VASP calculations with PBE guide the search. The target is a volume per atom of 20.87 Å³ for PbClF (P4/nmm), within 0.03 Å³. We vary the biaxial strain in the (001) plane. Only a fixed set of settings is available: -3, -1.5, 0, +1.5 and +3 %.

At +3 % the calculation gives 21.48 Å³. Here stretching a crystal usually gives it more volume. Our result is too high, so 0 % is the sensible next step. It yields 21.08 Å³. The linear estimate from the last two runs is about -1.6 %. The nearest setting we can use is -1.5 %. The result is 20.93 Å³. The last step goes the right way but not far enough. We move on to -3 %. It gives 20.85 Å³. This meets the target of 20.87 Å³. The search ends. The runs bracket the target. Interpolation places exactly 20.87 Å³ near -2.62 %.